### Selection among crystals of space group I-4 by band gap

Calculations with LDA in Quantum ESPRESSO 7.5, performed for one candidate at a time, were used to find which of 13 crystals of space group I-4 has a band gap of 1.31 eV, within 0.10 eV. Values of the volume per atom from earlier calculations are available for all candidates and are collected in the table below.

| candidate | volume per atom (Å³) |
|---|---|
| LiAgB2S4 | 14.7 |
| ZrSi5N8 | 10.3 |
| Ga2CdSe4 | 24.2 |
| GaInCdTe4 | 31.2 |
| BaSrMo2O8 | 14.8 |
| YInAg2Te4 | 33.3 |
| Al2CdS4 | 21.3 |
| Hf2SiGeO8 | 9.7 |
| SiGe5N8 | 10.8 |
| HfTiGe2O8 | 9.6 |
| In2CdS4 | 24.0 |
| Ga2CdS4 | 21.2 |
| AlInAg2Te4 | 30.6 |

The choice of the next candidate was based on earlier results for crystals of space group I-4, in which a larger volume per atom mostly accompanies a smaller band gap.

For BaSrMo2O8, the first candidate, the calculated band gap is 3.82 eV. Next, YInAg2Te4 was chosen for its larger volume per atom of 33.3 Å³, since the previous value was too high. It yields 1.03 eV. Assuming a linear relation between the last two points, the target corresponds to a volume per atom of roughly 31.4 Å³. Among the candidates left, GaInCdTe4 is closest at 31.2 Å³, and it yields 0.85 eV. This step, to GaInCdTe4, went against the rule of thumb, indicating that the volume per atom alone does not decide. The search was continued. With the value below the target, we turned to AlInAg2Te4, whose volume per atom is smaller at 30.6 Å³, giving 0.54 eV. Against the expected trend, AlInAg2Te4 moved the result further from the target. Since the volume per atom does not account for everything, we continued. Next, In2CdS4 was chosen for its smaller volume per atom of 24.0 Å³, since the previous value was too low. It yields 1.31 eV. No other candidates were needed, because this crystal meets the target of 1.31 eV within the tolerance.